We searched for the biaxial strain in the (010) plane that brought the density of TiFe3Co2 (Cmmm) to 7.85 g/cm³, within 0.01 g/cm³, using PET-OMat-S calculations in UPET. Runs could be carried out only at -3, -2, -1 and 0 %.

A first run was made at 0 %. It gave 7.67 g/cm³. The next setting followed from physics: stretching a crystal usually lowers its density. As the value was too low, we ran -2 %, which gave 7.86 g/cm³. This was within the tolerance, and the search ended there. Interpolation between the runs placed the exact value of 7.85 g/cm³ at about -1.89 %.